**A survey of crystals that contain barium for a chosen formation energy**

Which of 8 crystals that contain barium has a formation energy of -2.5204 eV/atom, within 0.0900 eV/atom? The formation energy is determined for one candidate at a time with CP2K 2026.2 using PBE.

Previous calculations have established the mean nearest-neighbour distance for each candidate, and the table that follows gathers these results.

| candidate | structure | mean nearest-neighbour distance (Å) |
|---|---|---|
| BaMgF4 | P4/mmm | 2.390 |
| Ba2MgTe3 | P-6 | 2.973 |
| BaSrPt2AsP | P3m1 | 2.763 |
| BaSrMo2O6 | P4/mmm | 2.182 |
| BaSrZrTiO6 | I-4 | 2.172 |
| Ba2ZrHfO6 | P4/mmm | 2.276 |
| BaTiO3 | P4mm | 2.093 |
| BaPbAsBr | Pmm2 | 2.984 |

Earlier results for crystals that contain barium point to a common trend: where the mean nearest-neighbour distance is larger, the formation energy is mostly higher as well. This relation guided the choice of candidates. The search starts with BaPbAsBr, for which the calculation gives -0.8553 eV/atom. Too high a result leads next to BaMgF4, whose mean nearest-neighbour distance of 2.390 Å is smaller, and the calculation gives -3.4135 eV/atom. The value lies below the target, which points to a candidate whose mean nearest-neighbour distance is larger. For BaSrPt2AsP, with 2.763 Å, the result is -1.0042 eV/atom. After three runs, the search ends without a match. Both the accumulated results and the selection rule point to a mean nearest-neighbour distance between 2.390 Å and 2.763 Å for the sought crystal, but no remaining candidate lies in this range, and the nearest result, -3.4135 eV/atom, belongs to BaMgF4.